### Finding the pressure that gives HgRuP2 (R3m) a chosen lattice parameter a

We want to find the pressure at which HgRuP2 (R3m) has a lattice parameter a of 3.8333 Å, with a tolerance of 0.0030 Å. To do this, we run PBE calculations in VASP 6.6.1 at several settings. The calculations can only be run at the following settings: 0, 1.5, 3 and 6 GPa.

A first run at 1.5 GPa returns 3.8503 Å. The result so far is too high. Since pressure usually shortens the lattice parameters, the next setting should lie on the side that corrects this, so we ran 3 GPa, which gave 3.8322 Å. This meets the target within the tolerance, and the search stops here. All together, two runs were made.